Problem: for Ba2TiSnO6 (P4/mmm), which biaxial strain in the (001) plane brings the in-plane stress to -3.0 GPa within 0.4 GPa? Each trial is a rigid-ion Morse calculation in LAMMPS. Only the settings -1.5, -0.75, +0.75 and +1.5 % can be used for runs.

At -1.5 %, the first run gives -4.2 GPa.

The value is too low. We know that more stretching needs more tensile stress, so +0.75 % is the setting to try, and it yields 1.9 GPa.

By a straight line through the last two runs, the target lies at about -1.06 %. Running -0.75 %, the closest available, yields -2.0 GPa.

Result: no setting found. The neighbours -1.5 % and -0.75 % bracket -3.0 GPa, both outside the tolerance, and -0.75 % comes closer, at -2.0 GPa. Interpolating linearly, -3.0 GPa would be reached at about -1.09 %.